Which of 11 crystals of space group Cm that contain phosphorus has a band gap of 1.580 eV, within 0.050 eV? To find out, the band gap was calculated for one candidate after another with PBEsol in CP2K. All structures had first been relaxed with PBE, and these relaxed structures were then used for the calculations. The table below gives the mean atomic mass of every candidate, which was known beforehand.

```
candidate	mean atomic mass (u)
In2SbP	95.6
Al3In3As2P4	58.3
Al3InSb2P2	62.7
In3B3As2P4	54.2
Ga3SbAsP	72.8
AlGa2InP4	50.6
AlGa4P5	46.1
AlInSbP	73.6
K4Na2Al2AsP3	35.3
In3Sb3As2P4	82.0
Al2SbP	51.7
```

In earlier results for crystals of space group Cm that contain phosphorus, the mean atomic mass and the band gap mostly move in opposite directions, with a higher mean atomic mass going with a smaller band gap, and this guided the choice.

The first candidate is Al3In3As2P4, and its band gap comes out as 1.072 eV. Since the result is too low, I moved to AlGa4P5, whose mean atomic mass is lower at 46.1 u, and this gives 1.555 eV. This is close enough to 1.580 eV to meet the tolerance, so this crystal is the one that was wanted.